## Finding the pressure that gives Ni2Ir2SiGe3 (Pm) the wanted mean nearest-neighbour distance

For Ni2Ir2SiGe3 (Pm), the pressure is varied until the mean nearest-neighbour distance is 2.3927 Å within 0.0020 Å. Each run is a PBE calculation in SIESTA. We can run at 0, 4, 8, 12 and 16 GPa, nothing in between.

Starting at 0 GPa: 2.4055 Å. Next run: 4 GPa, chosen because the value is too high and pressure usually brings the atoms closer together. It gives 2.3923 Å. Target reached within the tolerance after two runs, so no further runs are needed.